This entry tracks a search over biaxial strain in the (001) plane for TaO2F (P4_2/mmc). The target is an in-plane stress of 12.5 GPa within 1.0 GPa, and each run uses PBE in CP2K 2026.2. We can run at -3, -1.5, +1.5 and +3 %, with nothing in between.

First run at −3 %: −17.2 GPa. Current result is too low, and more stretching needs more tensile stress. That points to −1.5 %, which comes out at −7.8 GPa. A straight line through the last two runs reaches the target near +1.7 %. The nearest available setting is +1.5 %, which gives 6.5 GPa. From the last two runs, a linear estimate gives roughly +2.8 %. The closest setting that can be run is +3 %, and it yields 12.0 GPa. Close enough to 12.5 GPa. Done after four runs.